A screen of crystals of three elements by linear thermal expansion coefficient at 300 K

The question addressed here is which of 9 crystals of three elements reaches a linear thermal expansion coefficient at 300 K of 3.00 ×10⁻⁶/K, allowing a deviation of 0.30 ×10⁻⁶/K. Candidates were calculated singly with PET-OMAD-S in UPET.

The table below gives, for each candidate, the Debye temperature obtained in earlier calculations.

| candidate | elastic Debye temperature (K) |
|---|---|
| BiAsO4 (I4_1/a) | 345.7 |
| Ga2InAs3 (Imm2) | 270.3 |
| CaMg2Bi2 (P-3m1) | 218.1 |
| GaInN2 (P3m1) | 447.2 |
| In3As2P (I-4m2) | 246.9 |
| Zn4Te3Se (P-4m2) | 228.2 |
| Ti3NbC4 (Pm-3m) | 808.4 |
| HfTi2N3 (I4/mmm) | 643.9 |
| Al5BN6 (P31m) | 992.8 |

Among crystals of three elements, a higher Debye temperature has in earlier results mostly gone together with a smaller linear thermal expansion coefficient at 300 K, and the search makes use of this. The search begins with Ti3NbC4, which gives 7.49 ×10⁻⁶/K. To lower the result, a candidate with a higher Debye temperature is needed. Al5BN6, at 992.8 K, gives 3.13 ×10⁻⁶/K. This crystal meets the target within the tolerance and is the one sought.